Calculations with PBEsol in Quantum ESPRESSO were used to establish the pressure at which IrSn2 (fluorite) attained a density of 11.275 g/cm³, with a tolerance of 0.010 g/cm³. The grid of settings comprised 0, 1, 2 and 3 GPa only.

The first run, at 0 GPa, gave 11.194 g/cm³. The value obtained so far was too low. Since pressure raises the density, the next run used 2 GPa, which gave 11.356 g/cm³. A linear estimate from the last two runs placed the target near 1.0 GPa, so the next run was made at 1 GPa, the closest available setting. It gave 11.276 g/cm³. This was within the tolerance, and the search ended.